The target is a band gap of 1.00 eV, within 0.20 eV, among 9 crystals of space group P6_3mc that contain oxygen. We evaluate the candidates singly with HSE06@PBE in GPAW. Before these calculations, we relax the crystal structures with PBEsol. Each candidate comes with a known mean atomic mass, listed below.

| candidate | mean atomic mass (u) |
|---|---|
| MgZn4O5 | 36.6 |
| Zn2Sn3O8 | 47.3 |
| Zn2CdO3 | 48.5 |
| MgSn4O5 | 57.9 |
| CdHBrO | 52.3 |
| SiCO4 | 17.3 |
| HfSiO4 | 45.1 |
| BaGeO3 | 51.6 |
| Mg2CdO3 | 34.8 |

The choice follows a trend in earlier results for crystals of space group P6_3mc that contain oxygen: a higher mean atomic mass usually comes with a smaller band gap. For SiCO4, the first candidate, we obtain a band gap of 7.55 eV. The result exceeds the target. We therefore pick BaGeO3, whose mean atomic mass is higher at 51.6 u, and obtain 5.45 eV. Too high. The next candidate, MgSn4O5, has a higher mean atomic mass (57.9 u) and yields 1.11 eV. The search therefore ends with this crystal after three runs.